Choosing from crystals of four elements by maximum zone-centre phonon frequency without LO shift

The target is a maximum zone-centre phonon frequency without LO shift of 584.96 cm⁻¹, within 10.00 cm⁻¹, among 12 crystals of four elements. Each candidate's maximum zone-centre phonon frequency without LO shift is calculated in turn with PET-OMat-S in UPET. Previous calculations provide the volume per atom for all candidates, as follows:

| candidate | structure | volume per atom (Å³) |
|---|---|---|
| Eu2MnCrAs4 | Imm2 | 20.63 |
| TiTaCo2Ru2 | Imm2 | 13.93 |
| Co2PdPtSi4 | Pm | 13.48 |
| BaHfPCl | R3m | 25.43 |
| BaNi2GeSn | I4mm | 22.15 |
| Sc2GaIn3N6 | Cm | 12.10 |
| ZnPb4Te3S2 | Cm | 32.81 |
| Cs3NbAl2Si3 | P-62m | 34.26 |
| Lu5Y2GaN8 | P4/mmm | 13.44 |
| Sr2HfMnO6 | I4/m | 12.60 |
| Na2NiGeO4 | P-3m1 | 13.43 |
| ZrHf4C2N3 | Imm2 | 12.12 |

Earlier results for crystals of four elements point to a rule that holds for most of them: a larger volume per atom goes with a lower maximum zone-centre phonon frequency without LO shift. The candidates were picked on that basis.

1. For BaHfPCl, the first candidate, the result is 328.33 cm⁻¹.
2. The value is too low, so a smaller volume per atom is needed. Na2NiGeO4, at 13.43 Å³, gives 533.90 cm⁻¹.
3. Too low. I moved to a smaller volume per atom with Sc2GaIn3N6 (12.10 Å³), which gives 588.61 cm⁻¹.

That meets the target of 584.96 cm⁻¹, and the search stops after three runs.